# The minimum optical phonon frequency across crystals of space group P3m1 and how to hit a target

Which of 11 crystals of space group P3m1 has a minimum optical phonon frequency of 34 cm⁻¹, within 3 cm⁻¹? We calculate the minimum optical phonon frequency for one candidate at a time with PBE in Quantum ESPRESSO.

Earlier calculations give the mean nearest-neighbour distance of each candidate, as listed below.

| candidate | mean nearest-neighbour distance (Å) |
|---|---|
| AlGa2As2P | 2.4316 |
| ScAlP2 | 2.4296 |
| Al2SbP | 2.4693 |
| Hg3TeSeS | 2.6821 |
| LaLuSO2 | 2.2256 |
| YInN2 | 2.2078 |
| ZnPbS2 | 2.4858 |
| ZnBeTeSe | 2.3579 |
| Hg2TeSe | 2.7588 |
| Al2AsP | 2.4123 |
| Hg2TeS | 2.6699 |

Looking at earlier results for crystals of space group P3m1, a larger mean nearest-neighbour distance usually comes with a lower minimum optical phonon frequency. The search makes use of this.

Our first calculation, for YInN2, yields 100 cm⁻¹. Too high, so a larger mean nearest-neighbour distance is called for. The next choice is Hg2TeS, at 2.6699 Å, and it yields 15 cm⁻¹. The last result is too low, which points to a crystal with a smaller mean nearest-neighbour distance. For ZnPbS2, with 2.4858 Å, we get 33 cm⁻¹. It therefore matches the target of 34 cm⁻¹, and the search is complete.